Which of the crystals that contain silicon has the wanted maximum zone-centre phonon frequency without LO shift

Which of 12 crystals that contain silicon has a maximum zone-centre phonon frequency without LO shift of 344.20 cm⁻¹, within 30.00 cm⁻¹? The maximum zone-centre phonon frequency without LO shift is calculated with MACE-MPA-0+D3(BJ) in MACE, one candidate at a time. The mean atomic mass of each candidate is already known and is listed below.

\begin{tabular}{lrr}
\hline
candidate & structure & mean atomic mass (u) \\
\hline
SiPbCl6 & P312 & 56.00 \\
Si2GeSnO8 & P3m1 & 31.29 \\
SnSiO4 & P2\_1 & 35.13 \\
Si2GePbO8 & C2 & 38.67 \\
MgSiO3 & Ibam & 20.08 \\
Si5PbN8 & R-3m & 32.83 \\
ZnSiN2 & R3m & 30.37 \\
HfSi4GeO12 & C2 & 30.86 \\
CoSi & P2\_13 & 43.51 \\
Hf2SiGeO8 & I-4 & 48.81 \\
SnSiO4 & Pc & 35.13 \\
Mg2SiSnO6 & Cm & 29.14 \\
\hline
\end{tabular}

In earlier results for crystals that contain silicon, crystals with a higher mean atomic mass mostly show a lower maximum zone-centre phonon frequency without LO shift, and the candidates are chosen accordingly.

Starting with Si2GeSnO8, the maximum zone-centre phonon frequency without LO shift comes out as 1133.69 cm⁻¹. Too high. Next comes Hf2SiGeO8, whose mean atomic mass is higher at 48.81 u, and it gives 820.38 cm⁻¹. Since the result is too high, SiPbCl6 is chosen for its higher mean atomic mass (56.00 u). It gives 351.65 cm⁻¹. Here the result falls within the tolerance, identifying this crystal as the one looked for.